Finding the biaxial strain in the (0001) plane that gives Sn4SeS7 (P3m1) the wanted volume per atom

The aim is to find the biaxial strain in the (0001) plane at which Sn4SeS7 (P3m1) reaches a volume per atom of 23.405 Å³, to within 0.040 Å³. We use PBE+D3(BJ) calculations, run in VASP. The settings we can compute are limited to -1.2, 0, +1.2 and +2.4 %.

The first run, at 0 %, gives 22.889 Å³. So far the result is too low. We know that stretching a crystal usually gives it more volume, and that points the search toward +1.2 %. The run with +1.2 % gave 23.170 Å³.

A straight line through the last two runs reaches the target at about +2.2 %. The nearest available setting is +2.4 %, which gives 23.410 Å³. This meets the target of 23.405 Å³ within the tolerance, so no further runs are needed.

Here is a summary of all the runs above, listed in the order we ran them.

| strain (%) | volume per atom (Å³) |
|---|---|
| 0 | 22.889 |
| 1.2 | 23.170 |
| 2.4 | 23.410 |